Target density: a search among crystals that contain nitrogen

Which of these 11 crystals that contain nitrogen has a density of 5.28 g/cm³, to within 0.20 g/cm³? We find out by calculating candidates one after another with optB88-vdW in SIESTA.

Here is the known mean atomic mass for every candidate.

```
candidate,mean atomic mass (u)
YGaN2 (R-3m),46.66
CdCN2 (R-3m),38.11
InB5SbN5 (P3m1),30.06
H3C4S2NO (P-1),13.20
AlBN2 (P-6m2),16.45
AlIn3N4 (P-43m),53.43
AlGaInN3 (C2/m),42.26
AgH2N (P4_2/ncm),30.97
TaWN2 (P-6m2),98.20
ZrGePb2N4 (Cm),79.29
Al4PN3 (Cm),22.62
```

Among crystals that contain nitrogen, those with a higher mean atomic mass mostly have a higher density as well, judging by earlier results. That shapes which candidate we try.

First up is AgH2N, with a density of 5.49 g/cm³.

Too high. Next is InB5SbN5, whose mean atomic mass is lower at 30.06 u, and it gives 5.30 g/cm³.

So this is the one, and the search ends here.